At which biaxial strain in the (0001) plane does the volume per atom of Hf3N2 (R-3m) reach 14.001 Å³, within 0.040 Å³? Calculations with rev-vdW-DF2 in CP2K 2026.2 answer this. The available settings are limited to -2, -1, 0, +1 and +2 %.

First run at +2 %: 14.164 Å³. The value so far is too high. Since stretching a crystal usually gives it more volume, the next run uses 0 %, which gives 13.788 Å³. A straight line through the last two runs reaches the target at about +1.1 %. The nearest available setting, +1 %, gives 13.977 Å³. This meets the target within the tolerance. The search ends after three runs.